Screening crystals that contain gallium for a specified heat capacity at 300 K

Calculations with PET-OMAD-S in UPET were used to find, among 12 crystals that contain gallium, one whose heat capacity at 300 K is 20.3 J/(K·mol of atoms), within 0.2 J/(K·mol of atoms). One candidate was calculated at a time.

From earlier calculations, the following values of mean nearest-neighbour distance are available for the candidates:

| candidate | structure | mean nearest-neighbour distance (Å) |
|---|---|---|
| Li2AlGaTe4 | I-4 | 2.649 |
| Ga4AsN3 | P-43m | 2.054 |
| Ga2BiP | I-42d | 2.460 |
| Ca3Ga3Ge2SnH3 | R3 | 2.097 |
| AlGa2Cu3O6 | C2/m | 1.875 |
| ScGaIn2N4 | R-3m | 2.225 |
| V2Ga | I4/mmm | 2.553 |
| GaRh | P2_13 | 2.506 |
| GaAlP2 | P-4m2 | 2.361 |
| Al2GaAsN2 | I-4m2 | 2.027 |
| LiGa2Ru | Heusler | 2.590 |
| GaP | P4_2/mnm | 2.337 |

For crystals that contain gallium, a larger mean nearest-neighbour distance has been found in earlier results to go mostly with a higher heat capacity at 300 K. The choice was guided by this.

1. The search was started with AlGa2Cu3O6, which gave 19.1 J/(K·mol of atoms).
2. To bring the result up, Ga4AsN3 was taken next, as its mean nearest-neighbour distance of 2.054 Å is larger. It gave 20.2 J/(K·mol of atoms).

This crystal is therefore the one that was looked for, and the search was ended there.